## Finding the biaxial strain in the (010) plane that gives Ni4CuAg7Sn4 (Pm) a target in-plane stress

The aim was an in-plane stress of -1.518 GPa for Ni4CuAg7Sn4 (Pm), to within 0.200 GPa, by adjusting the biaxial strain in the (010) plane. The calculations used MACE-MPA-0 in MACE. Please keep in mind that only -2, -1, +1 and +2 % can be computed. Intermediate settings are not accessible.

At +1 %, the calculation gives 0.802 GPa. Because more stretching needs more tensile stress, and the current value is too high, the appropriate next step is -1 %. The run there gives -0.968 GPa. A straight line through the last two runs reaches the target at about -1.6 %. The nearest available setting is -2 %, which gave -2.133 GPa. This concludes the search without success. The results for -2 % and -1 % lie on either side of the target of -1.518 GPa, and no setting exists between them, but both miss the tolerance. Closest is -1 %, which gives -0.968 GPa. Linear interpolation puts the target at approximately -1.5 %.